Target: a volume per atom of 12.525 Å³ (tolerance 0.009 Å³) for GaInCu2O4 (P2/m), adjusted through the strain along [100] under uniaxial stress. Method: revPBE+D3(BJ), CP2K. Within this data set, the setting takes the values -3, -2, -1 and 0 % only.

The initial calculation at -2 % yields 12.467 Å³. The value obtained so far is too low, and stretching a crystal usually gives it more volume. The search therefore moved to 0 %, where the result is 12.590 Å³. Drawing a straight line through the last two points places the target at about -1.1 %. The run at -1 %, the nearest available setting, gives 12.528 Å³. The result agrees with the target of 12.525 Å³ within the tolerance, so no further runs were made.